ZrO2 (P4_2/nmc): the thickness of a film with (100) faces required for a given minimum direct gap

What thickness of a film with (100) faces brings the minimum direct gap of ZrO2 (P4_2/nmc) to 2.591 eV, within 0.040 eV? This was settled by calculations with LDA, using VASP. The calculations were done on structures that had previously been relaxed with PBE. Only 5.4, 9.1, 12.7 and 16.3 Å are available as settings for these runs.

A value of 3.261 eV was obtained from the first run, at 12.7 Å.

Too high a value was obtained, and one run does not show which way to go. A second run at 16.3 Å gave 3.365 eV.

Since the value moved away from the target, a run on the other side at 5.4 Å followed and gave 2.590 eV.

This lies within the tolerance, and the search was stopped after three runs.